**Screening crystals that contain calcium by density**

The search is among 13 crystals that contain calcium. The target is a density of 4.0 g/cm³, within 0.1 g/cm³. Calculations are made singly, with rev-vdW-DF2 in CP2K 2026.2. The candidates are listed below, with their known mean atomic mass.

```
candidate      structure  mean atomic mass (u)
CaZn2P2            P-3m1                 46.56
CaBiS2F           P4/nmm                 66.44
CaCN2               R-3m                 20.03
Ca2GaGe             Amm2                 55.63
CaScH2N            P-6m2                 20.21
CaCd2C3N6           C2/m                 32.08
Cs2Ca2BrCl5         Cmmm                 60.31
SrCaBrN             P2/m                 55.40
K2Ca2BrCl5          Cmmm                 41.55
CaYH2N             P-6m2                 29.00
Ca2CdC3N6           C2/m                 26.05
CaAl2        cubic Laves                 31.35
CaInH2N            P-6m2                 34.18
```

Among crystals that contain calcium, a higher mean atomic mass has mostly been found together with a higher density. The choice of candidates is guided by this.

The first candidate is CaBiS2F. Its density comes out as 5.0 g/cm³. The result is too high. A lower mean atomic mass is therefore sought. CaZn2P2 is chosen (46.56 u), and it gives 4.0 g/cm³. This crystal meets the requirement. The search is finished after two runs.